Which of 9 crystals of space group Pm has a shear modulus of 31 GPa, within 1 GPa? We calculate the shear modulus candidate by candidate with PET-OMAD-S in UPET.

Before the search starts, we list the volume per atom of each candidate from earlier calculations.

| candidate | volume per atom (Å³) |
|---|---|
| Ga3InAs2P2 | 22.7 |
| Pt8Si5Ge3 | 15.4 |
| Al8InBSb4As6 | 24.7 |
| Pd3Pt5Si8 | 14.8 |
| TiPdPt2Si3Ge | 15.3 |
| Cd2Pb2TeSe2S | 26.0 |
| Hf5Pt3Si8 | 15.9 |
| Al3Ga3Sb2As4 | 24.8 |
| Ti3VSi3Ge | 14.2 |

Among crystals of space group Pm, a larger volume per atom has mostly gone together with a lower shear modulus in earlier results, and the search makes use of this.

1. We begin with Ga3InAs2P2 and find 36 GPa.
2. To lower the result, we pick Al8InBSb4As6, whose volume per atom is larger at 24.7 Å³. The calculation gives 30 GPa.

This crystal is the one the search looks for, and the search ends after two runs.